Finding the biaxial strain in the (11-20) plane that gives CdTe (wurtzite) a specified minimum direct gap

This problem asks for the biaxial strain in the (11-20) plane that brings the minimum direct gap of CdTe (wurtzite) to 0.90 eV, within 0.01 eV. Each run is a PBE calculation in PySCF 2.15.1. The structures entering these calculations were taken from an earlier relaxation with PBEsol. Runs are possible at -2, -1, 0, +1 and +2 %, and at no intermediate or other setting.

Starting at 0 %, the calculation gives 0.86 eV. The result lies below the target, and one run alone does not indicate the direction of change. A second run at -1 % gives 0.88 eV.

Drawing a straight line through the last two points puts the target near -2.0 %. The next run is therefore made at -2 %, the nearest available setting, and gives 0.90 eV. The target is thus met within the tolerance, and the search concludes after three runs.